Using Quantum ESPRESSO 7.5 with PBEsol, candidates among 9 crystals of two elements are calculated one by one until one has an elastic constant C11 of 163.78 GPa, within 10.00 GPa.

Listed here: volume per atom for every candidate, taken from earlier calculations.

```
candidate	structure	volume per atom (Å³)
Ag3Au	Cu3Au type	16.7
GeO2	rutile	9.4
Au2S	Pn-3m	24.0
WP	WC type	14.3
ZnS	R3m	19.2
HgTe	rock salt	27.0
SiGe	P-6m2	21.2
CuIr	WC type	13.0
AgRu	P4/mmm	15.0
```

Guide for the choice: in earlier results for crystals of two elements, a larger volume per atom mostly comes with a lower elastic constant C11.

1. For CuIr, taken first, the elastic constant C11 is 469.85 GPa.
2. To bring the value down, Au2S is chosen (volume per atom 24.0 Å³, larger). Result: 85.13 GPa.
3. Linear estimate: target at a volume per atom near 21.8 Å³. Of the remaining candidates, SiGe at 21.2 Å³ comes closest. Result: 167.27 GPa.

This is the crystal that was looked for, so the search stops here.